Which of 11 crystals that contain titanium has a bulk modulus of 220 GPa, within 5 GPa? To find out, the bulk modulus is calculated with PET-OMAD-S in UPET, one candidate at a time.

What earlier calculations tell us about the formation energy of the candidates is summarised in this table.

| candidate | structure | formation energy (eV/atom) |
|---|---|---|
| Ti4TaNbRu6 | Amm2 | −0.587 |
| TiMoSi2Ge2 | C2 | −0.469 |
| ZrHfTiN3 | P3m1 | −1.936 |
| Ti4VC5 | R-3m | −0.863 |
| Ti2NbRu3 | P4/mmm | −0.564 |
| Ti3MoN4 | P-6m2 | −1.498 |
| ZrTi4Nb3N8 | R3m | −1.664 |
| HfTi5CN5 | P3m1 | −1.789 |
| HfTi3Si2Ge2 | Pmm2 | −0.544 |
| Hf2TiN3 | P-3m1 | −1.928 |
| TiWN | Cm | −1.006 |

In earlier calculations on crystals that contain titanium, a higher formation energy has mostly been accompanied by a lower bulk modulus, which gives the search a sensible direction.

1. The first candidate is HfTi3Si2Ge2, and its bulk modulus comes out at 126 GPa.
2. Being too low, the result points towards a lower formation energy, so ZrTi4Nb3N8 is tried next. Its formation energy is −1.664 eV/atom, and it yields 267 GPa.
3. That is too high, so the next candidate should have a higher formation energy: TiWN, with −1.006 eV/atom. It gives 258 GPa.
4. The value lies above the target. A higher formation energy is needed, and Ti2NbRu3, with −0.564 eV/atom, gives 217 GPa.

This result is close enough to the target of 220 GPa, which makes this crystal the one sought.